### Choice of the pressure for a prescribed volume per atom of ZrMoN2 (P-3m1)

Objective: the pressure at which ZrMoN2 (P-3m1) has a volume per atom of 10.598 Å³, to within 0.010 Å³. Method: LDA as implemented in CP2K 2026.2. Calculations are available only at the following settings: 0, 2.5, 5 and 7.5 GPa.

Starting at 7.5 GPa, the calculation returns 10.438 Å³. The result so far is too low. Given that pressure lowers the volume per atom, 5 GPa is chosen next and yields 10.513 Å³. Taking the last two results as linear gives about 2.2 GPa for the target. The nearest available setting is 2.5 GPa, with 10.592 Å³. This agrees with the target within the tolerance. The search ends after three runs.